Finding the pressure at which Si3N4 (I-43d) attains a chosen lattice parameter a

I sought the pressure at which the lattice parameter a of Si3N4 (I-43d) reaches 6.406 Å within 0.003 Å, using MS2 calculations in VASP. Calculations can be carried out only at the following settings: 0, 2, 4, 6 and 8 GPa.

I began at 0 GPa and obtained 6.437 Å.

Given that pressure usually shortens the lattice parameters, and that the value so far was too high, the appropriate next setting was 2 GPa. At this setting I found 6.421 Å.

A straight line through the last two runs reaches the target at about 3.9 GPa. The nearest available setting is 4 GPa, which gave 6.406 Å.

The result agrees with the target within the tolerance, and the search was complete after three runs.

The complete sequence of runs described above is listed in the following table.

```
pressure (GPa)  a (Å)
0               6.437
2               6.421
4               6.406
```